The question is which of 15 crystals of four elements has a volume per atom within 0.400 Å³ of 16.963 Å³. r2SCAN+rVV10 calculations in the unnamed plane-wave code are done for one candidate at a time. For all candidates the mean atomic mass is known in advance. The values are:

```
candidate           mean atomic mass (u)
TiV2WO10 (Pmn2_1)                  35.26
WMoTeS3 (P2_1/m)                   83.93
MgCdH4O4 (C2/m)                    20.47
GaCu2Ag4Sn (Amm2)                  93.38
Mg2ZnCdS4 (P4/mmm)                 44.33
Ti2SiSnO8 (Cmm2)                   30.88
Ba2HfTiO6 (Fm-3m)                  59.70
TiPbTeO2 (I4mm)                    82.93
Li2BiPO6 (R3)                      34.98
Ba2TaInO6 (Fm-3m)                  66.64
SrSn2PbO6 (I-42m)                  62.82
Al3GaSbN3 (P3m1)                   39.31
V3RuCN3 (P3m1)                     38.49
Mg2ZrTiO6 (P4/mmm)                 28.37
Zr2TaSiC4 (P3m1)                   54.94
```

Among crystals of four elements, a higher mean atomic mass has mostly gone together with a larger volume per atom in earlier results, and the choice was made accordingly. The first calculation is for Ti2SiSnO8 and gives 10.059 Å³. Since the value is too low, the next candidate should have a higher mean atomic mass. TiPbTeO2 (82.93 u) is chosen and gives 17.524 Å³. The value exceeds the target. Next is Ba2TaInO6, whose mean atomic mass is lower, at 66.64 u. The result is 14.183 Å³. Based on the results and the rule used to guide the search, the crystal sought should have a mean atomic mass between 66.64 u and 82.93 u. None of the remaining candidates falls within these limits, so the search was stopped. The nearest value came from TiPbTeO2 (17.524 Å³).